We search for the share of Se replaced by S that brings the band gap of CsK3Se6 (Cm) to 1.142 eV within 0.030 eV, using optB88-vdW in VASP. A relaxation with PBEsol precedes these calculations and fixes the structures. Runs are available at 0, 16.7, 66.7, 83.3 and 100 % and at no other setting.

At 0 %, the first calculation yields 0.761 eV.
Because the first run sits at an extreme setting and falls short of the target, every remaining candidate lies on one side of it. The next run uses 66.7 % and yields 1.147 eV.
That meets the target of 1.142 eV: 66.7 % gives 1.147 eV, and the search ends after two runs.
Between the runs, the value would reach exactly 1.142 eV at about 65.8 %.